The target is a band gap of 1.0 eV, within 0.2 eV. The candidates are 13 crystals of three elements. Each is calculated in turn with HSE06 in VASP. The geometry of each crystal was first relaxed with PBE. We already know the mean atomic mass of every candidate. The table lists these values.

```
candidate         mean atomic mass (u)
Hg2TeS (R-3m)                   140.21
BaZrS3 (Pnma)                    64.95
Zn3Al2O6 (R3m)                   31.46
Al3GaSb4 (P-43m)                 79.71
Al4P3N (P-43m)                   26.86
Al2PN (Pmc2_1)                   24.74
Sc2InN3 (I4/mmm)                 41.13
MgZn3O4 (Pm-3m)                  35.56
Sb2Te2Se (Cm)                   115.54
GeSnTe2 (Pm)                    111.63
NaTaO3 (R3c)                     50.39
GeSnO4 (C2)                      42.56
KNiF3 (P4/mmm)                   30.96
```

Earlier results for crystals of three elements show a pattern. Those with a higher mean atomic mass mostly have a smaller band gap. This guides the choice.

GeSnO4 is calculated first. Its band gap is 4.1 eV.

The result lies above the target. So we move to a higher mean atomic mass. Sb2Te2Se, with 115.54 u, gives 0.4 eV.

The last two results define a straight line. It reaches the target at a mean atomic mass of roughly 103.71 u. The nearest candidate left is GeSnTe2, at 111.63 u, which gives 0.3 eV.

GeSnTe2 did not behave as expected. Its value moved away from the target. The mean atomic mass alone does not decide the result. We continue. Being too low, the result pointed to a crystal with a lower mean atomic mass. That was BaZrS3, at 64.95 u, with a result of 1.8 eV.

A straight line through the last two results puts the target at a mean atomic mass of about 89.85 u. Among those left, Al3GaSb4 comes nearest, at 79.71 u. It gives 1.1 eV.

This crystal fits. The search is complete after five runs.